To locate the thickness of a film with (100) faces at which NbAs2 (C2/m) attains a surface energy of 1.673 J/m² within 0.002 J/m², we performed PBEsol calculations in GPAW 26.7.0 at several settings. The setup permits computations at 4.1, 8.1, 12.2 and 16.3 Å, and no further settings are included in the series.

A first calculation at 4.1 Å gives a value of 1.270 J/m². The extreme setting used in the first run produced a value that was too low, which leaves only one side of the range open. The run with 12.2 Å follows and gives 1.668 J/m².

Since the previous step was in the right direction but too short, we proceed to 16.3 Å, where the result is 1.672 J/m². The result therefore agrees with the target of 1.673 J/m² within the tolerance, and no further runs are needed.